We look for a Debye temperature of 253 K, within 10 K, among 14 crystals that contain zirconium. Each candidate is calculated separately. The method is MACE-MPA-0, the program MACE. The volume per atom of every candidate is known from earlier calculations. Here they are.

```
candidate           volume per atom (Å³)
SrZrAl4Pd4 (P4mm)                  18.71
ZrNbN (P3m1)                       14.77
ZrCdO3 (R32)                       13.91
ZrHfTi2N4 (C2/m)                   10.80
SrZrO2 (R3m)                       18.12
ZrHfNi4Si4 (Cmmm)                  13.70
Zr2CrN3 (I4/mmm)                   11.36
ZrHfVN3 (I4mm)                     11.15
ZrTaSi4 (P2)                       15.28
Zr5CN4 (I4/m)                      12.37
ZrCdO3 (R3c)                       13.52
Zr2ZnPt (P4mm)                     18.74
Ba3ZrSn2O9 (P-3m1)                 14.90
ZrVN2 (R-3m)                       10.39
```

For crystals that contain zirconium, earlier results link volume per atom and Debye temperature. Where the volume per atom is larger, the Debye temperature is mostly lower. This helps us pick candidates.

1. We begin with Ba3ZrSn2O9 and obtain 476 K.
2. This is too high. So we pick a crystal with a larger volume per atom: Zr2ZnPt, with 18.74 Å³. It gives 251 K.

The result is close enough to 253 K, and the search stops here.